At which biaxial strain in the (001) plane does the volume per atom of CsRbSr2Cl6 (Amm2) reach 33.200 Å³, within 0.010 Å³? We answer this with r2SCAN calculations in VASP. Runs can be carried out only at -1, -0.5, 0, +0.5 and +1 %, with no intermediate settings.

A first calculation at +1 % returns 33.393 Å³. The value obtained so far is too high. It is known that stretching a crystal usually gives it more volume, so the search moves to +0.5 % and obtains 33.339 Å³. Linear estimation from the two latest runs gives about -0.79 %. The nearest available setting is -1 %, which returns 33.129 Å³. A linear estimate from the last two points places the target near -0.49 %. We run the closest setting, -0.5 %, and obtain 33.205 Å³. This lies within the tolerance, and the search ends after four runs.